The question here is which of the 11 crystals of 5 elements comes to an effective electron mass of 0.6 mₑ, to within 0.1 mₑ. Calculations are done one candidate at a time, with PBE in GPAW.

Previous calculations supply the band gap of each candidate, shown in the table that follows.

| candidate | band gap (eV) |
|---|---|
| AlGaIn2SeS5 (P1) | 0.48 |
| MgZn3Ge2Sn2N8 (P1) | 1.01 |
| BaTeCNCl (P2_1/m) | 2.71 |
| BaNaZrBiO6 (F-43m) | 1.22 |
| InCd2SbS4Br2 (Cm) | 1.31 |
| ZrSi2GeSn2N8 (Pm) | 1.36 |
| MgCdSiGeO6 (R3) | 2.82 |
| HfSiGe3SnN8 (Pm) | 1.44 |
| Cs2AsPH4O8 (Pm) | 4.12 |
| Cs4CaSn2PbBr12 (I4/mmm) | 1.34 |
| Ba2SrTi4PbO12 (Cm) | 2.33 |

Earlier work on crystals of 5 elements suggests that their band gaps and effective electron masses mostly rise together, a larger band gap going with a larger effective electron mass. That guided the selection here.

First candidate: AlGaIn2SeS5, 0.1 mₑ. To bring the value up, a candidate with a larger band gap is needed. HfSiGe3SnN8, whose band gap is 1.44 eV, gives 0.3 mₑ. Taking the last two results as points on a straight line places the target at a band gap near 2.88 eV. With 2.82 eV, MgCdSiGeO6 is the nearest remaining candidate. It gives 0.3 mₑ. With the result too low, the next choice is Cs2AsPH4O8, which has a larger band gap (4.12 eV). The calculation gives 0.6 mₑ. The result lies within the tolerance, which makes this the crystal being looked for.